For Y2SiGeO7 (Cm), we look for the strain along [001] under uniaxial stress at which the volume per atom comes to 14.01 Å³, allowing a deviation of 0.01 Å³. Each run uses MACE-MPA-0 in MACE. Calculations are available only at the following settings: -1.5, -0.75, 0, +0.75 and +1.5 %.

We begin at -0.75 % and obtain 13.94 Å³.

The value so far is too low. Because stretching a crystal usually gives it more volume, the next setting should lie on the side this indicates, so we try 0 %. It gives 13.98 Å³.

A straight line through the last two runs reaches the target at about +0.56 %. The nearest available setting is +0.75 %, which gives 14.01 Å³.

We have reached the target of 14.01 Å³ within the tolerance, so we stop.

All of the runs discussed in the steps above are summarised in the table that follows, in the order they were made.

```
strain (%)  volume per atom (Å³)
-0.75                      13.94
0                          13.98
0.75                       14.01
```